Identification of a crystal with a prescribed heat capacity at 300 K among crystals of two elements

To identify which of 12 crystals of two elements reaches a heat capacity at 300 K of 26.57 J/(K·mol of atoms) within 0.20 J/(K·mol of atoms), the heat capacity at 300 K is calculated candidate by candidate with PET-OMAD-S as implemented in UPET 0.3.1.

For each candidate, the mean nearest-neighbour distance obtained in earlier calculations is given in the table below.

```
candidate   structure  mean nearest-neighbour distance (Å)
ZrO2         P4_2/nmc                                 2.07
ScAg2          I4/mmm                                 2.88
TaPt             Pmma                                 2.78
Cu3Pt      Cu3Au type                                 2.59
CsF         rock salt                                 2.97
CuPt           P4/mmm                                 2.63
RbI         CsCl type                                 3.77
TiAl           P4/mmm                                 2.80
Bi4S3            R-3m                                 2.87
VSi2           I4/mmm                                 2.53
FeSi        CsCl type                                 2.37
CuBr         wurtzite                                 2.41
```

Earlier results for crystals of two elements show that those with a larger mean nearest-neighbour distance mostly have a higher heat capacity at 300 K. This trend was used to guide the choice of candidates.

For Cu3Pt, the first crystal calculated, the heat capacity at 300 K comes out as 24.40 J/(K·mol of atoms). To raise the result, a crystal with a larger mean nearest-neighbour distance is selected: CsF (2.97 Å). Its calculation yields 25.79 J/(K·mol of atoms). This result is too low, so a crystal with a larger mean nearest-neighbour distance is taken next: RbI, with a mean nearest-neighbour distance of 3.77 Å. It gives 26.44 J/(K·mol of atoms). This crystal is therefore the one that was sought, and the search was concluded after three runs.